Worked solution: matching the mean nearest-neighbour distance of TaMo6 (Fmmm) by choice of strain along [010] under uniaxial stress

The task is to find the strain along [010] under uniaxial stress that brings the mean nearest-neighbour distance of TaMo6 (Fmmm) to 2.719 Å within 0.001 Å. I use EAM in LAMMPS for each run. The settings available to me are 0, +1, +2 and +3 %, and nothing in between.

I start at 0 %, which gives 2.729 Å. Starting from the extreme setting gave a value that is too high, so I move inward to +2 %. The result is 2.718 Å. The result lies within the tolerance, and I end the search. If I interpolate between the runs, the value 2.719 Å falls at about +1.82 %.